We search for the biaxial strain in the (0001) plane that brings the mean nearest-neighbour distance of TaW3Se8 (P-6m2) to 2.5623 Å, allowing 0.0010 Å, using r2SCAN+rVV10 in VASP. The setting can take the values -1.6, -0.8, 0, +0.8 and +1.6 %, and runs at intermediate settings are not possible.

The search begins at 0 %, which gives 2.5495 Å. The value so far is too low. Since stretching a crystal usually moves its atoms apart, the next run moves to +0.8 %. It gives 2.5556 Å. From the last two runs, a linear estimate gives +1.68 %. At +1.6 %, the closest available setting, the result is 2.5617 Å. The result is close enough to 2.5623 Å, and no further runs are needed.